Which strain along a shortest lattice vector under uniaxial stress gives Bi2Te2S (single layer) a band gap of 0.89 eV, within 0.01 eV? Runs with PBE in GPAW 26.7.0 are used to find it. Runs are available only at 0, +1.2, +2.4 and +3.6 %.

Run one is at 0 % and gives 0.92 eV.

The starting setting was the most extreme one available. Its value exceeded the target. Settings on the far side do not exist, so the search moved the other way. With +1.2 %, the value is 0.88 eV.

The search finished after two runs. The last result is within the tolerance.